To identify which of 11 crystals that contain tungsten had a mean nearest-neighbour distance of 2.70 Å within 0.03 Å, the candidates were calculated individually with PBEsol in VASP 6.6.1. The following table gives the mean atomic mass of each candidate, which was known before the search began.

| candidate | structure | mean atomic mass (u) |
|---|---|---|
| TiWSi2Ge2 | C2 | 72.19 |
| AgW | Cmme | 145.86 |
| VWN2 | P-6m2 | 65.70 |
| ZrWN | P3m1 | 96.36 |
| TaWN2 | P3m1 | 98.20 |
| Ti4WC5 | R-3m | 43.54 |
| ZrWO5 | Pmn2_1 | 50.72 |
| WSnH2O6 | R-3 | 40.06 |
| TiRu5W4 | P4/mmm | 128.86 |
| WN | P6_3/mmc | 98.92 |
| NiPtW2 | Pmmm | 155.36 |

In earlier results for crystals that contain tungsten, crystals whose mean atomic mass was higher mostly also had a larger mean nearest-neighbour distance. Candidates were chosen with this in mind.

The first calculation, for Ti4WC5, yielded 2.15 Å. Being too low, the result led to the choice of WN, a crystal with a higher mean atomic mass of 98.92 u, which yielded 2.16 Å. To raise the result, a candidate with a higher mean atomic mass was selected, namely AgW (145.86 u). It gave 2.71 Å. This crystal satisfied the requirement of 2.70 Å, and the search closed after three runs.